At which share of Ru replaced by Os does the density of RuP2 (Pnnm) reach 9.21 g/cm³, within 0.20 g/cm³? PET-OMat-S calculations in UPET answer this. Only 0, 25, 50, 75 and 100 % are available as settings for the runs.

We start at 25 % and obtain 6.93 g/cm³. The value is too low. A single run cannot show the direction, so a second run at 50 % follows and gives 7.73 g/cm³. A straight line through the last two runs reaches the target at about 96 %. The nearest available setting, 100 %, gives 9.33 g/cm³. The result meets the target 9.21 g/cm³ within the tolerance, and we stop here after three runs.